The task: find the biaxial strain in the (001) plane that gives Al2GaN3 (Cm) a band gap of 3.2 eV, within 0.1 eV. We use PBE in VASP 6.6.1. The available runs use 0, +1.2, +2.4 and +3.6 %, and nothing lies in between.

A first run at +3.6 % returns 2.7 eV. The search starts at the end of the available range, but the value there is too low. As a result, every remaining candidate lies on one side, and +2.4 % comes next. It yields 2.9 eV. The value moves toward the target without reaching it. A run further on, at +1.2 %, returns 3.0 eV. We continue in the same direction to 0 %, since the last step did not go far enough. The result is 3.2 eV. With 3.2 eV at 0 %, the result lies close enough to 3.2 eV, and the search ends after four runs.

The next table sums up the runs in the order in which the text describes them.

```
strain (%)  band gap (eV)
3.6                   2.7
2.4                   2.9
1.2                   3.0
0                     3.2
```